We sought, among 8 crystals with the half-Heusler structure that contain germanium, one with a bulk modulus of 58 GPa, within 4 GPa. The bulk modulus was calculated for one candidate at a time, using r2SCAN in GPAW 26.7.0. For each candidate, the table below lists the mean nearest-neighbour distance from earlier calculations.

| candidate | mean nearest-neighbour distance (Å) |
|---|---|
| LiGaGe | 2.583 |
| HfNiGe | 2.520 |
| NaAlGe | 2.738 |
| LiAlGe | 2.592 |
| LiInGe | 2.734 |
| CoSiGe | 2.363 |
| TiNiGe | 2.433 |
| CaMgGe | 2.931 |

Earlier results for crystals with the half-Heusler structure that contain germanium show that those with a larger mean nearest-neighbour distance mostly have a lower bulk modulus, and this trend guided the choice of candidates.

1. For LiInGe, the first candidate, the calculated bulk modulus is 51 GPa.
2. Being too low, the value calls for a smaller mean nearest-neighbour distance. For LiAlGe, with 2.592 Å, the result is 62 GPa.

No other candidates were needed, because this crystal meets the target of 58 GPa within the tolerance.